Searching crystals of space group Fd-3m for a target band gap

We search 8 crystals of space group Fd-3m for a band gap of 5.85 eV within 0.20 eV, calculating each candidate separately with HSEsol in VASP. All structures use geometries that PBE relaxed beforehand.

The mean atomic mass is available in advance for every candidate and appears in the table below.

```
candidate,mean atomic mass (u)
Sn3As4,93.69
GeO2,34.88
CO2,14.67
Sn2Bi2O7,69.76
SnO2,50.24
TiS2,37.33
SiO2,20.03
TiO2,26.62
```

The search draws on a trend from earlier results: crystals of space group Fd-3m with a higher mean atomic mass mostly have a smaller band gap.

1. The search begins with TiO2, which gives 4.71 eV.
2. To raise the value, the next candidate is CO2, with a lower mean atomic mass of 14.67 u. It gives 5.77 eV.

That matches the target of 5.85 eV within the tolerance, and the search ends after two runs.